Task: among 9 crystals of three elements, find one with a minimum direct gap of 1.742 eV, within 0.050 eV. The minimum direct gap is calculated one candidate at a time with LDA (VWN) in FLEUR. These calculations used structures already relaxed with PBEsol. For all candidates, the mean atomic mass is available beforehand:

| candidate | structure | mean atomic mass (u) |
|---|---|---|
| ScInN2 | I4_1/amd | 46.95 |
| NaBiS2 | I4_1/amd | 74.02 |
| HfSnO4 | I4_1/a | 60.20 |
| KMgP | P4/nmm | 31.46 |
| CdZnS2 | P3m1 | 60.48 |
| Ag2ICl | P3m1 | 94.52 |
| RbBiS2 | R-3m | 89.64 |
| ScInN2 | R3m | 46.95 |
| SrTiO3 | cubic perovskite | 36.70 |

For crystals of three elements, a higher mean atomic mass has mostly come with a smaller minimum direct gap in earlier results, and the choice uses this.

The first candidate is Ag2ICl. Its minimum direct gap comes out as 0.661 eV.

Too low. A crystal with a lower mean atomic mass comes next: CdZnS2, at 60.48 u. It gives 1.153 eV.

Below target, so ScInN2 (I4_1/amd) is chosen for its lower mean atomic mass of 46.95 u. It yields 1.750 eV.

Done in three runs: this crystal is the one that was looked for.